**Finding the pressure at which AlNi (CsCl type) reaches a wanted mean nearest-neighbour distance**

We look for the pressure at which AlNi (CsCl type) has a mean nearest-neighbour distance of 2.439 Å (to within 0.002 Å), using EAM in LAMMPS 22 Jul 2025. Runs can be performed at 0, 2.5, 5 and 7.5 GPa, but not at any intermediate setting.

We start at 0 GPa, which gives 2.453 Å. So far the value is too high. We know that pressure usually brings the atoms closer together, so the search continues with 5 GPa and obtains 2.429 Å. Fitting a straight line to the last two runs gives about 2.9 GPa. Running at 2.5 GPa, the nearest setting, yields 2.440 Å. This matches the target of 2.439 Å within the tolerance, so the search ends.